## Matching a required ionisation energy within a set of films that contain antimony

The task was to find which of 10 films that contain antimony has an ionisation energy of 5.05 eV, within 0.02 eV. The ionisation energy was calculated for one candidate at a time with HSE06 in VASP. All calculations used structures previously relaxed at the PBEsol level.

The band gap of each candidate was already known from earlier calculations and is listed below.

```
candidate	crystal structure	film	band gap (eV)
Sc2Sb2Te5Se(010)	Cm	4.0 Å	1.605
LiSbTe2(11-20)	R-3m	8.5 Å	1.062
AlSb(110)	zinc blende	15.2 Å	1.138
AlIn4Sb3As2(010)	Cm	6.7 Å	0.772
AlIn2Sb2P(010)	Imm2	8.8 Å	1.070
AlGaInSb3(11-20)	P3m1	4.4 Å	1.791
Al2GaSb3(010)	Imm2	6.5 Å	0.270
In3SbP2(100)	Imm2	8.6 Å	1.821
Al5SbAs4(100)	I-4m2	6.1 Å	0.392
InAlSb2(11-20)	R3m	6.7 Å	0.551
```

The choice was guided by earlier results for films that contain antimony, among which a larger band gap mostly went with a higher ionisation energy.

The first candidate was InAlSb2(11-20), with an ionisation energy of 5.12 eV.

The value was above the target. Al2GaSb3(010) followed, with a smaller band gap of 0.270 eV, and yielded 5.06 eV.

The requirement was met, and no further crystals were examined.